This section searches 10 films that contain gallium for a crystal with a band gap of 1.9 eV, allowing a deviation of 0.1 eV. Calculations with PBEsol in the unnamed plane-wave code are carried out for one candidate after another.

The table below lists the mean nearest-neighbour distance of each candidate, taken from earlier calculations.

| candidate | crystal structure | film | mean nearest-neighbour distance (Å) |
|---|---|---|---|
| AlGa3InP5(11-20) | R3m | 3.9 Å | 2.3113 |
| Sc4AlGaN6(010) | C2/m | 4.6 Å | 2.0912 |
| AlGa2N3(100) | Imm2 | 9.5 Å | 1.8712 |
| GaBiO3(001) | Pcca | 5.0 Å | 2.0310 |
| AlGa2In3P6(100) | C2 | 18.0 Å | 2.4022 |
| Al2GaCo3(110) | P4/mmm | 4.0 Å | 2.4578 |
| ScZnGaO4(11-20) | R3m | 4.9 Å | 1.9081 |
| AlGa4InAs2P4(010) | Cm | 11.9 Å | 2.3763 |
| Al4GaSbAs4(11-20) | R3m | 4.1 Å | 2.4208 |
| GaInAsP(010) | Cm | 4.1 Å | 2.3838 |

For films that contain gallium, earlier results show a general trend: where the mean nearest-neighbour distance is larger, the band gap is mostly smaller. This trend guides the choice. The first calculation is made for GaInAsP(010) and yields 1.6 eV. Since the result is below the target, a crystal with a smaller mean nearest-neighbour distance is chosen next. This is AlGa3InP5(11-20), whose mean nearest-neighbour distance is 2.3113 Å, and its result is 1.9 eV. That result is within the tolerance, so this is the crystal that was sought.